Finding the biaxial strain in its plane that gives BiSBr (single layer) a chosen maximum zone-centre phonon frequency without LO shift

Our task concerns BiSBr (single layer). We look for the biaxial strain in its plane at which its maximum zone-centre phonon frequency without LO shift is 236 cm⁻¹, within 1 cm⁻¹. The calculations use PBEsol and run in GPAW 26.7.0. Keep in mind that only a few settings are available. They are -1.5, -0.75, 0, +0.75 and +1.5 %.

Let us start with −0.75 %. The result is 242 cm⁻¹.

The result is above the target. We do not yet know the direction to move. We try −1.5 % and get 246 cm⁻¹.

The direction was wrong. We switch to +0.75 %, on the other side. This yields 236 cm⁻¹.

The result is close enough to the target of 236 cm⁻¹. We can stop the search now.